### Defect formation energy across titanium vacancies: a screening study

This search covers 14 titanium vacancies, and the aim is a defect formation energy of 9.4 eV within 0.3 eV. Candidates are calculated one by one with PBEsol in VASP 6.6.1.

Earlier calculations give the outward shift of the neighbours of each candidate, as listed below.

```
candidate   crystal structure                                                               defect  mean outward shift of neighbours (Å)
TiTaCN                    R3m                                         Ti vacancy, cell of 27 atoms                                  0.06
ZrTi2                  P6/mmm                                         Ti vacancy, cell of 35 atoms                                 −0.04
TiTaNbC3                   Pm                           Ti vacancy (site 2 of 2), cell of 23 atoms                                  0.06
ZrTiCN                 P4/mmm                                         Ti vacancy, cell of 31 atoms                                  0.17
SrTiO3                 I4/mcm                                         Ti vacancy, cell of 39 atoms                                  0.09
Ti3NbC2                  Imm2                           Ti vacancy (site 3 of 3), cell of 23 atoms                                  0.03
TiNbMoSi6                  P2                                         Ti vacancy, cell of 35 atoms                                 −0.06
TiAl4Mo                  Amm2  Ti vacancy, −1% biaxial strain in the (010) plane, cell of 35 atoms                                 −0.03
TiTaC2                   R-3m                                         Ti vacancy, cell of 27 atoms                                  0.06
Hf2TiC3                 P-3m1                                         Ti vacancy, cell of 23 atoms                                  0.08
TiCu4As2P2             P4/mmm                                         Ti vacancy, cell of 35 atoms                                 −0.07
TiTaB4                 P6/mmm                                         Ti vacancy, cell of 23 atoms                                 −0.03
TiTa2C3                I4/mmm                                         Ti vacancy, cell of 29 atoms                                  0.06
Ti5Re24                 I-43m                Ti vacancy (next to 12 Re and 4 Ti), cell of 28 atoms                                 −0.02
```

In earlier results for titanium vacancies, the defect formation energy is mostly higher where the outward shift of the neighbours is larger. This is used to choose the next candidate. For the Ti vacancy in TiTaC2, the first candidate, the defect formation energy comes out as 6.8 eV. Too low. Next comes the Ti vacancy in SrTiO3, whose outward shift of the neighbours is larger, at 0.09 Å, and its result is 15.2 eV. According to a straight line through the last two points, an outward shift of the neighbours of about 0.07 Å should meet the target. The closest remaining choice, the Ti vacancy in Hf2TiC3 at 0.08 Å, gives 9.4 eV. Its value matches the target of 9.4 eV within the tolerance, so the search ends here.